Target minimum direct gap in crystals that contain indium: a candidate search

The question is which of 10 crystals that contain indium has a minimum direct gap of 1.062 eV, within 0.080 eV. The minimum direct gap is calculated for one candidate at a time with vdW-DF-cx in SIESTA. The crystal structures had been relaxed beforehand with PBEsol, a different method from the one used here. The known values of mean atomic mass for all candidates are given in the following table.

```
candidate   structure  mean atomic mass (u)
Sc4AlInN6          Cm                    34
In2Se3           P6_1                    93
InSbO4         P3_121                    50
ScInN2           R-3m                    47
InAlN2           P3m1                    42
AlIn3Cu4O8       C2/m                    47
Al4GaInN6          Cm                    31
AlGa2In3N6       P31m                    50
GaInS3            R32                    56
Al2GaInO6          Cm                    33
```

Earlier results for crystals that contain indium indicate that those with a higher mean atomic mass mostly have a smaller minimum direct gap, and the choice was guided by this.

1. Al2GaInO6 was calculated first and gives 2.949 eV.
2. The value is too high. A candidate with a higher mean atomic mass, In2Se3 at 93 u, was calculated next and yields 1.074 eV.

With the target of 1.062 eV matched within tolerance, the search ends at this crystal after two runs.